Using GPAW with revPBE, several runs were made to find the pressure at which Ni3Si (Cu3Au type) has a mean nearest-neighbour distance of 2.483 Å, allowing a difference of 0.002 Å. It should be kept in mind that runs are possible only at 0, 2.5, 5 and 10 GPa.

Starting at 0 GPa, the calculated value is 2.493 Å. The current result is too high. From physics it is known that pressure usually brings the atoms closer together. Following this, the next run used 5 GPa and gave 2.474 Å. A linear estimate from the last two runs gives about 2.6 GPa. The next run is therefore made at 2.5 GPa, the nearest available setting, and gives 2.484 Å. With this value inside the tolerance, the search is finished.